The aim is to find, among 10 crystals of space group Pm-3, a crystal whose lattice parameter a is 5.202 Å, to within 0.020 Å. Candidates are calculated one after the other using PBE in VASP.

For every candidate, the mean atomic mass is known in advance. Here it is:

\begin{tabular}{lr}
\hline
candidate & mean atomic mass (u) \\
\hline
Ta6ZnNi & 151.22 \\
Nb6AlIn & 87.40 \\
NiRhMo6 & 92.16 \\
V6FeNi & 52.52 \\
Ta6AlPt & 163.47 \\
Nb6HgSn & 109.59 \\
V6FePt & 69.57 \\
V6FePd & 58.49 \\
Cr6GaPb & 73.61 \\
V6SiGe & 50.80 \\
\hline
\end{tabular}

Among crystals of space group Pm-3, a higher mean atomic mass has mostly gone with a larger lattice parameter a in earlier results. That is a useful guide for picking the next candidate.

The first crystal calculated is Cr6GaPb. Its lattice parameter a is 4.757 Å.

That is too low, so the next candidate has a higher mean atomic mass: Ta6ZnNi, with 151.22 u. It gives 5.137 Å.

The value falls short, so the search turns to Ta6AlPt, whose mean atomic mass is higher at 163.47 u. Its result is 5.196 Å.

The result falls within the tolerance, so this crystal is the answer and no more candidates need checking.